One candidate at a time, optB86b-vdW calculations in VASP 6.6.1 are used to find which of 9 crystals that contain barium reaches a band gap of 3.89 eV, to within 0.10 eV. Relaxation of the structures had been done with PBEsol in advance.

Already available for all candidates is the mean atomic mass:

```
candidate       structure  mean atomic mass (u)
BaHfGa2O6           I-42m                  55.1
Ba2TiOF6               Cc                  45.3
Ba2Sr2Zr3HfO12       P4mm                  54.7
BaCaS2               R-3m                  60.4
Ba2CaAs2           Cmc2_1                  92.9
BaMnSb2            I4/mmm                 108.9
Ba3In2O6           I4/mmm                  67.1
BaScGa8              C2/m                  74.0
BaSrFeBiO6          F-43m                  58.6
```

The selection was guided by earlier results for crystals that contain barium, according to which those with a higher mean atomic mass mostly have a smaller band gap. Starting with Ba2CaAs2, a band gap of 0.85 eV is obtained. Since the result is too low, Ba2Sr2Zr3HfO12 follows, its mean atomic mass being lower at 54.7 u. It gives 3.37 eV. A straight line through the last two results puts the target at a mean atomic mass of about 46.8 u. Of those left, Ba2TiOF6 comes nearest (45.3 u) and gives 3.90 eV. This crystal is the one sought, and the search ends here.